A crystal with a formation energy of −1.12 eV/atom, within 0.06 eV/atom, was sought among 10 crystals of space group P-6m2. The formation energy was calculated for one candidate after another with PET-OMAD-S in UPET. From earlier calculations, the following values of mean nearest-neighbour distance are available for the candidates:

| candidate | mean nearest-neighbour distance (Å) |
|---|---|
| Be3In | 2.3792 |
| Nb4PC2S | 2.2924 |
| Cu2AgSn | 2.5301 |
| HfTaCu2 | 2.7672 |
| Ta2NbP3 | 2.5192 |
| CaLiY6 | 3.4845 |
| Ta2Nb2VN5 | 2.1764 |
| Zr3RuN4 | 2.2247 |
| In2Bi3Sb | 3.1221 |
| ZrIn2S2N2 | 2.3949 |

The candidates were chosen with the help of earlier results for crystals of space group P-6m2, in which a larger mean nearest-neighbour distance mostly goes together with a higher formation energy. The search was started with Cu2AgSn, which gave 0.18 eV/atom. To bring the result down, Ta2Nb2VN5 was taken next, as its mean nearest-neighbour distance of 2.1764 Å is smaller. It gave −1.33 eV/atom. The last two results, joined by a straight line, reach the target at a mean nearest-neighbour distance of about 2.2256 Å. The candidate nearest to this, Zr3RuN4 (2.2247 Å), gave −1.15 eV/atom. The target of −1.12 eV/atom is met within the tolerance, so this crystal is the one that was sought.